Here we search 9 crystals of space group R-3 for a band gap of 3.9 eV. The tolerance is 0.2 eV. We calculate one candidate after the other with WC in GPAW 26.7.0. First, the volume per atom of every candidate. Earlier calculations give these values:

| candidate | volume per atom (Å³) |
|---|---|
| Li8HfO6 | 9.01 |
| Li8PbO6 | 9.43 |
| LiBiBr6 | 28.79 |
| HfZnO3 | 11.47 |
| Si | 17.85 |
| ZnSnO3 | 11.37 |
| PdSnF6 | 15.81 |
| LiNbO3 | 11.11 |
| PdSnBr6 | 27.84 |

We can lean on earlier results for crystals of space group R-3. In those, crystals with a larger volume per atom mostly had a smaller band gap. The choice follows this trend. The first candidate is Li8HfO6. Its band gap comes out as 5.3 eV. The result is too high. We move to a larger volume per atom and take PdSnF6 (15.81 Å³). It gives 0.0 eV. The linear estimate from the last two results is a volume per atom of about 10.81 Å³. LiNbO3, at 11.11 Å³, is the nearest one left. Its result is 4.0 eV. So the search ends here, after three runs. This is the crystal we wanted.